Calculations with rev-vdW-DF2 in VASP locate the thickness of a film with (110) faces that brings the work function of LaSe (rock salt) to 2.784 eV, within 0.006 eV. The crystal structures were relaxed beforehand with r2SCAN. The computed data cover only the settings 6.4, 8.5, 10.6 and 12.8 Å.

Initially, at 8.5 Å, the value is 2.844 eV. As the value is too high and the trend unknown, a second run at 12.8 Å yields 2.788 eV. As this lies within the tolerance, no further runs are needed. The search took two runs.